We search 9 crystals that contain fluorine for an elastic constant C44 of 10.32 GPa, within 1.00 GPa. Each candidate is calculated in turn with r2SCAN in the unnamed plane-wave code. The volume per atom of each candidate is known from earlier calculations:

```
candidate	volume per atom (Å³)
LaH2F (P6/mmm)	17.606
Cs2NaMoF6 (Fm-3m)	17.236
HgF2 (fluorite)	14.222
BaScBO3F2 (P-62c)	12.989
BaSrMn2F12 (R-3m)	13.049
SrCa2F6 (P-3m1)	14.323
BaInBO3F2 (P-62c)	13.323
ThK2F6 (P-62m)	15.817
CaMnF6 (Fm-3m)	16.560
```

The choice is guided by earlier results for crystals that contain fluorine. In these, the elastic constant C44 is mostly lower where the volume per atom is larger.

A first calculation on ThK2F6 gives 17.59 GPa. The value is above the target, so we pick a larger volume per atom. CaMnF6 has 16.560 Å³ and gives 9.61 GPa. This meets the target of 10.32 GPa. The search ends here.